The question here is which pressure brings the lattice parameter a of SeC (Pnma) to 7.985 Å within 0.020 Å, and we address it with r2SCAN+D3(BJ) in GPAW. Runs were possible at 0, 0.5, 1 and 1.5 GPa and at no other settings, which limits the question to these points.

The first run, at 1.5 GPa, gives 7.590 Å.
The value so far was too low. Because pressure usually shortens the lattice parameters, the next run used 0.5 GPa, which gave 7.807 Å.
From the last two runs, a linear estimate puts the target at roughly -0.32 GPa. At 0 GPa, the closest setting available, the result is 7.992 Å.
That is close enough to the target of 7.985 Å, and the search is complete after three runs.